**Finding the biaxial strain in the (0001) plane at which ZnCdTe2 (P3m1) attains a target mean nearest-neighbour distance**

I searched for the biaxial strain in the (0001) plane at which the calculated mean nearest-neighbour distance of ZnCdTe2 (P3m1) equals 2.706 Å within 0.001 Å. All runs used PET-MAD-S 1.6 in UPET. I could run the calculations only at the following settings: -1, 0, +1 and +2 %.

A first run at 0 % resulted in 2.697 Å. The last result was too low, and because stretching a crystal usually moves its atoms apart, the following run used +1 %. It returned 2.705 Å. Since this value lies within the tolerance, no further runs were needed, and the search took two runs in total.